Search over strain along [010] under uniaxial stress for a prescribed uniaxial stress of Ti2TaVSi4 (Pmmm)

To identify the strain along [010] under uniaxial stress giving a uniaxial stress of 2.165 GPa (tolerance 0.200 GPa) for Ti2TaVSi4 (Pmmm), we performed PBEsol calculations in Quantum ESPRESSO 7.5 at several settings. Runs are available at -1.5, -0.75, +0.75 and +1.5 % and at no other settings.

At +0.75 %, the calculated value is 1.099 GPa. The current value is too low. As more stretching needs more tensile stress, the appropriate next setting is +1.5 %, and this yields 2.062 GPa. The search therefore ends at +1.5 %, with 2.062 GPa, after two runs.